Finding the pressure at which BaAlGeH (P3m1) reaches a target mean nearest-neighbour distance

Target: a mean nearest-neighbour distance of 2.1346 Å for BaAlGeH (P3m1), with a tolerance of 0.0030 Å. We vary the pressure and calculate each case with MS2 in GPAW. Any run has to use one of 0, 2, 4 and 8 GPa. Settings in between are not available.

Starting from 0 GPa, we obtain 2.1499 Å. We are too high at the moment. We know that pressure usually brings the atoms closer together. That points to 4 GPa, which gives 2.1186 Å. Drawing a line through the last two points puts the target near 2.0 GPa. We take 2 GPa, the closest option, and get 2.1328 Å. That lands within the tolerance around the target 2.1346 Å, and we stop.

Here are all of those runs together, in the order we ran them.

```
pressure (GPa)  mean nearest-neighbour distance (Å)
0                                            2.1499
4                                            2.1186
2                                            2.1328
```